A screen of crystals that contain aluminium by net spin moment per atom

Among 10 crystals that contain aluminium, the search looks for one with a net spin moment per atom of 0.191 μB (within 0.040 μB). Each candidate is calculated separately with PBEsol in Quantum ESPRESSO. The table below lists the density of states near the Fermi level of each candidate, taken from earlier calculations.

```
candidate	DOS within 0.2 eV of the Fermi level (states/eV per atom)
TiAl2Co3 (P-3m1)	0.607
Mn3Al4 (Immm)	0.715
Al2FeIr (Heusler)	0.642
AlFe3Ni3Sb (Amm2)	0.800
Y2AlNiO6 (R-3)	0.340
Al5CoCuIrRu2 (Pm)	0.329
AlFeNiRh (Pmmm)	0.936
La2AlNiO6 (P4/mmm)	0.099
Al5CoCuPt2Ir (Pm)	0.337
VAlO3 (R32)	0.496
```

For crystals that contain aluminium, the density of states near the Fermi level and the net spin moment per atom have mostly risen together in earlier results. Those with a higher density of states near the Fermi level tend to have a larger net spin moment per atom, and this guides the choice.

The first candidate is AlFeNiRh, and its net spin moment per atom comes out as 0.946 μB.

That is above the target. The next candidate therefore has a lower density of states near the Fermi level: VAlO3, at 0.496 states/eV per atom, which gives 0.400 μB.

A linear estimate from the last two results places the target near a density of states near the Fermi level of 0.328 states/eV per atom. The closest remaining candidate is Al5CoCuIrRu2, at 0.329 states/eV per atom. It gives 0.015 μB.

By a linear estimate from the last two results, the target corresponds to a density of states near the Fermi level near 0.405 states/eV per atom. The closest remaining candidate is Y2AlNiO6 (0.340 states/eV per atom), which yields 0.100 μB.

The closest result in this search was 0.100 μB, for Y2AlNiO6. According to the results and the rule used to choose candidates, the wanted crystal would need a density of states near the Fermi level between 0.340 states/eV per atom and 0.496 states/eV per atom. Among the candidates not yet tried, none lies in that range, so the search closes without a match.